The question here is at which pressure the minimum optical phonon frequency of Sb2Te3 (R-3m) reaches 54.91 cm⁻¹, within 0.50 cm⁻¹. Calculations with PBE+D3(BJ) in VASP are used to answer it. Calculations are available only at the following settings: 0, 1, 2 and 4 GPa.

The first run, at 2 GPa, gives 57.19 cm⁻¹.

The value is above the target, but a single run does not show the direction, so we try 4 GPa next and obtain 61.45 cm⁻¹.

A straight line through the last two runs reaches the target at about 0.9 GPa. The nearest available setting is 1 GPa, which gives 54.70 cm⁻¹.

Since this agrees with 54.91 cm⁻¹ within the tolerance, the search is complete after three runs.